Calculations with GPAW at the PBEsol+D3(BJ) level were carried out candidate by candidate to find which of 11 crystals that contain arsenic has a band gap of 0.44 eV within 0.04 eV. Prior to these calculations, all structures were relaxed with r2SCAN. The previously known mean atomic masses of the candidates are collected in the following table.

| candidate | mean atomic mass (u) |
|---|---|
| GaInAsP (R3m) | 72.6 |
| SnAsPS6 (R3) | 46.3 |
| Ga2AsP (R3m) | 61.3 |
| Al6AsP5 (Cm) | 32.6 |
| Ga2BAsP2 (I-4m2) | 47.9 |
| GaInAsN (Cm) | 68.4 |
| Al4Sb2AsP (Pm) | 57.2 |
| GaIn5As6 (Cm) | 91.1 |
| ZnGeAsP (P-4) | 61.0 |
| Al6SbAs4P (P3m1) | 51.2 |
| Mg3SbAs (Cmme) | 53.9 |

Since earlier results for crystals that contain arsenic show that a higher mean atomic mass mostly goes with a smaller band gap, the candidates are chosen with this in mind. We began with Mg3SbAs, whose band gap comes out as 0.00 eV. With the result below the target, we turned to Al6AsP5, whose mean atomic mass of 32.6 u is lower, and found 1.40 eV. On a linear estimate, the target should be met at a mean atomic mass near 47.2 u. Ga2BAsP2, with a mean atomic mass of 47.9 u, is the nearest of the remaining crystals and gives 0.46 eV. Since this lies within the tolerance, this crystal is the one that was looked for, and three runs were needed in all.